We want the biaxial strain in the (0001) plane at which GaIn3Se3S (P3m1) has a minimum direct gap of 0.9 eV, give or take 0.1 eV. The runs below use LDA in SIESTA. You can't pick an arbitrary value here. Runs are possible only at -4.5, -3, -1.5 and 0 %.

The run at 0 % is the starting point, and it yields 0.3 eV.

The first run already used the setting at the end of the range, and the value came out too low. That leaves only the settings on one side to try, so the next run was -3 %. It gave 0.9 eV. That meets the target within the tolerance, and the search ends here.